Problem: which of 9 crystals of space group P-43m has a density of states near the Fermi level of 0.9 states/eV per atom, within 0.1 states/eV per atom? The density of states near the Fermi level is calculated with PBEsol in GPAW 26.7.0, one candidate at a time. Earlier calculations give the following values of volume per atom for the candidates.

```
candidate  volume per atom (Å³)
Pd4SnN4                  14.050
Ga4Sb3As                 27.136
Al3SbAs4                 25.091
Cu3Sb2P4                 20.824
SiGe4Sn3                 26.538
Ta3SiGe4                 23.891
SiGe4Pb3                 28.551
Mg3Cu3As4                19.628
Ge5Sn3                   27.087
```

For crystals of space group P-43m, earlier results suggest that a larger volume per atom mostly comes with a lower density of states near the Fermi level. The candidates are picked with this in mind. First comes SiGe4Pb3. Its density of states near the Fermi level is 0.1 states/eV per atom. The result lies below the target, so Mg3Cu3As4, whose volume per atom is smaller at 19.628 Å³, is tried. It gives 0.4 states/eV per atom. Too low. Next is Pd4SnN4, chosen for its smaller volume per atom of 14.050 Å³, and it gives 0.9 states/eV per atom. Since this result meets the target within the tolerance, this crystal is the answer.